The aim is to find the biaxial strain in the (0001) plane at which In3AsP2 (P3m1) has a density of 5.288 g/cm³, within 0.010 g/cm³. The density is calculated with LDA in Quantum ESPRESSO. Runs are possible only at the following settings: -2, -1, 0, +1 and +2 %.

Run 1 is made at 0 %. Result: 5.219 g/cm³.

The current value is too low. Since stretching a crystal usually lowers its density, the next run moves to −2 %, which gives 5.371 g/cm³.

A straight line through the two latest results gives about −0.9 %. The nearest setting that can be used is −1 %. It gives 5.294 g/cm³.

With this result inside the tolerance of the target, the search is complete.